**Locating the share of Se replaced by S at which GeSe (single layer) attains a given lattice parameter b**

The aim was to find the share of Se replaced by S for which GeSe (single layer) has a lattice parameter b of 4.050 Å, to a tolerance of 0.002 Å. Calculations were carried out with PBEsol in GPAW 26.7.0. Runs are available at 0, 25, 50 and 75 % and at no other settings.

The first calculation, at 0 %, gave 4.057 Å.

An extreme setting was used for the first run, and its value exceeded the target. The remaining candidates therefore all lay to one side of it. Moving to 50 % gave 4.042 Å.

The last two results, joined by a straight line, point to about 23 %. A calculation at the nearest available setting, 25 %, gave 4.049 Å.

With this value inside the tolerance, the search was concluded.